Among 12 crystals of four elements, a crystal is sought whose volume per atom is 12.134 Å³, within 0.400 Å³. Each candidate is calculated in turn with PBE, using CP2K 2026.2. Known values of the mean atomic mass for the candidates are as follows.

| candidate | structure | mean atomic mass (u) |
|---|---|---|
| MnGe3Se2S2 | Imm2 | 61.9 |
| ZrPt3Si2Ge2 | Pm | 109.7 |
| YTaSiGe | Pc | 92.6 |
| Sc2GaInO6 | P-6m2 | 37.0 |
| ScAlGa4N6 | Cm | 36.2 |
| Al2Ga5InP8 | Cm | 47.8 |
| TiAl3CuPt | Amm2 | 64.6 |
| ZrTiPb2O6 | P4mm | 64.9 |
| Ti2AlSi2Ge | C2 | 41.9 |
| AlGaIn2O4 | P-31m | 48.8 |
| BiSb3Te4Se2 | Pm | 124.3 |
| Si3Ge2SnC2 | Amm2 | 46.5 |

The choice is guided by earlier results for crystals of four elements: in these, a higher mean atomic mass mostly accompanies a larger volume per atom.

First, Si3Ge2SnC2 is calculated, giving 16.940 Å³.

Since the result is too high, Sc2GaInO6 is chosen next for its lower mean atomic mass of 37.0 u. The result is 12.456 Å³.

Sc2GaInO6 meets the target with 12.456 Å³, after two runs.